The question is which of 11 crystals of space group P-6 that contain phosphorus has a transverse speed of sound of 2.708 km/s, within 0.040 km/s. The transverse speed of sound is calculated with PET-OMat-S in UPET, one candidate at a time. The mean atomic mass is already known for each candidate. It is listed below.

```
candidate	mean atomic mass (u)
Hf3Ru3BiAsP	128
Ca3Ag3SbP2	70
Hf3Ru3BiP2	123
Ca3Ag3BiP2	79
Mn3Co3AsP2	53
Mg5Co9P7	41
Ca3Ag3Sb2P	80
Mn3Pd3AsP2	69
Ca3Ag3AsP2	65
Mn3Ru3AsP2	67
Ca3Ag3As2P	69
```

Candidates are chosen with one trend in mind. In earlier results for crystals of space group P-6 that contain phosphorus, those with a higher mean atomic mass mostly show a lower transverse speed of sound. First, Ca3Ag3Sb2P is calculated. It gives 2.287 km/s. The result is below the target. The next candidate should have a lower mean atomic mass. That is Ca3Ag3AsP2, at 65 u, which gives 2.719 km/s. The result is within the tolerance of the target. This crystal is the answer, found after two runs.